For Na3HF2 (C2/m), the strain along [100] under uniaxial stress is sought at which the uniaxial stress equals 0.9 GPa to within 0.1 GPa. The runs use PBE in GPAW. Calculations can be done at -1.6, -0.8, +0.8 and +1.6 % and at no other setting.

At -1.6 %, the first run gives -1.0 GPa. It is known that more stretching needs more tensile stress. With the current value too low, the search continues at +0.8 %, which yields 0.5 GPa. A linear estimate from the last two runs puts the target at about +1.44 %. The nearest available setting, +1.6 %, gives 0.9 GPa. This agrees with 0.9 GPa to within the tolerance, and the search is complete.